Which biaxial strain in the (100) plane gives ZrSi2GeO8 (P2/m) the band gap we want?

Calculations with r2SCAN, run in VASP, are used here to find the biaxial strain in the (100) plane that brings the band gap of ZrSi2GeO8 (P2/m) to 1.935 eV within 0.010 eV. The atoms sit where a prior relaxation with PBE placed them. The search is confined to -2, -1, 0, +1 and +2 %, as these are the only settings at which runs can be made.

Starting at +1 %, the calculation gives 2.021 eV. Too high, then. To learn which way the value moves, a second calculation at −1 % follows, and it yields 1.918 eV. The runs at −1 % and +1 % enclose the target, so the search moves to 0 %, between them, where the value is 1.967 eV. No available setting hits the target. Between the neighbouring settings −1 % and 0 %, the results bracket 1.935 eV without either being close enough. Of the pair, −1 % comes nearest, at 1.918 eV. Drawing a straight line between the two results suggests the target would be met at about −0.7 %.